For Zn3BeSeS3 (P3m1), the question is which thickness of a film with (11-20) faces gives an ionisation energy of 5.8 eV within 0.1 eV. Each run is a PBEsol calculation in GPAW 26.7.0. The entries for this crystal cover 3.7, 5.6, 7.5 and 9.4 Å and no other settings.

The first run, at 3.7 Å, gives 6.4 eV.

Because the first run, at the end of the range, gave too high a value, all remaining candidates lie on one side. The next is 5.6 Å, with a result of 6.1 eV.

The last step went the right way but not far enough, so 7.5 Å is next. It gives 6.0 eV.

Right direction, not far enough: the next run is at 9.4 Å, giving 5.8 eV.

This satisfies the tolerance. No more settings are tried.